Question: at which pressure does the volume per atom of GaAlN2 (P4/mmm) reach 8.464 Å³, within 0.030 Å³? Answered by calculations with PET-OMat-S in UPET 0.3.1. The calculations can be done at 0, 5, 10 and 20 GPa and at no other settings.

Starting at 0 GPa, the result is 9.095 Å³. The value is too high. Pressure lowers the volume per atom, so the search moves to 10 GPa, which gives 8.743 Å³. A straight line through the last two runs reaches the target at about 17.9 GPa. Nearest available setting 20 GPa: 8.455 Å³. The target was 8.464 Å³, and this result is within tolerance. Done.